The aim is to find the biaxial strain in the (0001) plane at which GaInS3 (R3c) has a band gap of 0.60 eV, to within 0.02 eV. Calculations were performed with SCAN using VASP 6.6.1. All calculations start from structures previously relaxed with r2SCAN. Calculations are available only at the following settings: -3, -1.5, 0, +1.5 and +3 %.

A first calculation at 0 % gives 0.74 eV. This is above the target. Since one run does not show which direction to take, a second run is made at -1.5 %, giving 0.81 eV. A straight line through the last two runs reaches the target at about +3.0 %. The nearest available setting is +3 %, which gives 0.42 eV. On a straight line through the last two results, the target lies at approximately +0.9 %. At +1.5 %, the closest available setting, the value is 0.60 eV. The search is complete. The setting +1.5 % gives 0.60 eV, within the tolerance.

The table below summarises the runs described above, listed in the sequence in which they were made.

```
strain (%)	band gap (eV)
0	0.74
-1.5	0.81
3	0.42
1.5	0.60
```